## Biaxial strain in the (10-10) plane as a control parameter for the mean nearest-neighbour distance of K2PdC2 (P-3m1)

Calculations with PBEsol in VASP 6.6.1 are used to locate the biaxial strain in the (10-10) plane at which K2PdC2 (P-3m1) has a mean nearest-neighbour distance of 2.078 Å, within 0.001 Å. Calculations are available only at -2.25, -1.5, -0.75 and 0 %.

Beginning at 0 %, the calculation returns 2.098 Å.

It is known that stretching a crystal usually moves its atoms apart. Given a result that is too high, the search continued with -1.5 %, which gave 2.078 Å.

The result is close enough to 2.078 Å to lie within the tolerance, so the search stops here.